Using revPBE in SIESTA, we go through 10 crystals that contain yttrium one at a time, looking for an effective hole mass of 0.368 mₑ within 0.070 mₑ. Earlier calculations give us the band gap of every candidate, listed below.

```
candidate,band gap (eV)
YGaN2 (R-3m),1.53
YScInN3 (I4mm),0.71
La2YAlO6 (Amm2),2.82
YAlN2 (P3m1),1.73
YIn2N3 (P-3m1),0.59
LuYTa2O8 (P2),4.10
YZn2InSi2N6 (P1),1.79
YScN2 (P3m1),1.52
YHSe (P-6m2),1.67
YScAlN3 (I4mm),0.49
```

Among crystals that contain yttrium, a larger band gap mostly goes with a larger effective hole mass, according to earlier results. That helps us pick the next candidate.

Starting with YScN2, we get 0.489 mₑ.

Above the target, so we choose YScInN3, whose band gap of 0.71 eV is smaller, and obtain 0.363 mₑ.

That matches 0.368 mₑ within the tolerance, so this crystal is our answer.